The question here is at which biaxial strain in the (001) plane the maximum lasting d-shell moment of Fe3Ni (C2/m) reaches 1.658 μB, within 0.009 μB. We'll answer it with PBEsol+DMFT calculations in w2dynamics. For the structures, we started from ones relaxed with PBEsol. The DMFT results are for the paramagnetic state at 600 K. The runs are limited to -1.6, -0.8, 0, +0.8 and +1.6 %, with nothing in between.

Our first run is at 0 %, and it comes out at 1.608 μB. That's too low, and from one run we can't tell which way to go, so we try +0.8 %. It gives 1.658 μB. That lands inside the tolerance around the target of 1.658 μB, so we stop.